Calculations with PET-OMAD-S in UPET are run on one candidate at a time to find which of 11 crystals that contain gallium has an elastic constant C33 of 113.5 GPa, within 10.0 GPa.

For each candidate, the volume per atom from earlier calculations is as follows.

| candidate | volume per atom (Å³) |
|---|---|
| GaInB2N4 (R3m) | 9.43 |
| Ga3InB2As6 (P3m1) | 20.35 |
| Ga3In2AuBi6 (P3m1) | 33.67 |
| Li2Ga5 (P4/mbm) | 16.08 |
| AlGaSbAs (R3m) | 25.62 |
| Li2GaPb (P4/mmm) | 18.50 |
| AlGa4InN6 (P3m1) | 11.88 |
| Al2GaIn3As6 (P3m1) | 25.51 |
| Al2GaN3 (P3m1) | 10.79 |
| NbGaC2 (P-3m1) | 12.72 |
| AlGa3PN3 (P3m1) | 13.17 |

For crystals that contain gallium, earlier data link a larger volume per atom to a lower elastic constant C33 in most cases, and this steers the selection. The search starts with Ga3InB2As6, which gives 183.7 GPa. The last result is too high, so a crystal with a larger volume per atom comes next: Al2GaIn3As6, at 25.51 Å³. It gives 113.4 GPa. Close enough to 113.5 GPa, so this crystal is the one looked for.